Goal: find the share of Pd replaced by Pt that gives PdTe2 (CdI2 type) a maximum zone-centre vibration frequency of 170.7 cm⁻¹, to within 0.7 cm⁻¹. Method: PBEsol in VASP 6.6.1. Only 0, 33.3, 66.7 and 100 % can be used as settings.

At 33.3 %, the first run gives 183.1 cm⁻¹.

The result lies above the target. To see which way to move, we run at 66.7 %. The value there is 180.8 cm⁻¹.

Right direction, too short a step. Next run: 100 %. Result: 170.5 cm⁻¹.

That is close enough to 170.7 cm⁻¹. We stop here.

For exactly 170.7 cm⁻¹, interpolation gives a setting of about 99.4 %.